# Finding the strain along [111] under uniaxial stress that gives TaC (rock salt) a set mean nearest-neighbour distance

We want the strain along [111] under uniaxial stress at which the mean nearest-neighbour distance of TaC (rock salt) reaches 2.229 Å, within 0.001 Å. r2SCAN calculations in VASP answer this. Only a fixed set of settings is available: -1.5, 0, +1.5 and +3 %.

At +3 % the calculation gives 2.245 Å.
Here stretching a crystal usually moves its atoms apart. Our result is too high, so 0 % is the sensible next step. It yields 2.234 Å.
Fit a straight line to the last two points. It predicts the target at about -1.4 %. At -1.5 %, the nearest setting, we obtain 2.229 Å.
This is close enough. We end the search here.